Using r2SCAN in the unnamed code, I look for the shear strain between [001] and [100] at which the mean nearest-neighbour distance of Bi2SeO2 (I4/mmm) equals 2.487 Å, within 0.001 Å. For this exercise, runs are possible at 0, +0.75, +1.5 and +2.25 % only.

Starting at 0 %, I obtain 2.513 Å.

Because the first setting was already the last one available in its direction, a value that is too high leaves me with one side to search. I pick +0.75 % and obtain 2.504 Å.

By a straight line through the two most recent points, the target lies at about +2.17 %. At +2.25 %, the closest setting I can use, I get 2.486 Å.

That is close enough to 2.487 Å, and the search ends.

Here are all of these runs in one table, in the order I carried them out.

| strain (%) | mean nearest-neighbour distance (Å) |
|---|---|
| 0 | 2.513 |
| 0.75 | 2.504 |
| 2.25 | 2.486 |